# Setting the strain normal to the plane of GaS (R-3m) by varying the biaxial strain in the (0001) plane

At which biaxial strain in the (0001) plane does the strain normal to the plane of GaS (R-3m) come to 0.31 %, within 0.04 %? This is determined with SevenNet-0+D3(BJ) in SevenNet. No settings other than -2.4, -1.2, +1.2 and +2.4 % were considered in the runs.

A first run at -1.2 % gives 0.18 %. It is known that a crystal that is stretched in a plane usually gets thinner across it. As the current value is too low, -2.4 % is run next and gives 0.33 %.

This is within the tolerance, and the search is ended. An interpolation between the runs gives about -2.24 % as the setting for exactly 0.31 %.